Searching over the biaxial strain in the (0001) plane for a wanted basal-plane product of resistivity and mean free path of CoPtO2 (R-3m)

Which biaxial strain in the (0001) plane gives CoPtO2 (R-3m) a basal-plane product of resistivity and mean free path of 15.36 ×10⁻¹⁶ Ω m²? A result within 0.04 ×10⁻¹⁶ Ω m² counts as a hit. Runs are made with r2SCAN in the unnamed code. The runs are limited to 0, +1.5, +3 and +4.5 %.

We start at 0 %. The result is 14.86 ×10⁻¹⁶ Ω m². The first run used the setting at one end of the range, and its result was too low. Only settings on one side of it are left. The next run uses +3 %. It gives 15.36 ×10⁻¹⁶ Ω m². This result matches 15.36 ×10⁻¹⁶ Ω m² within the tolerance. So the search is complete.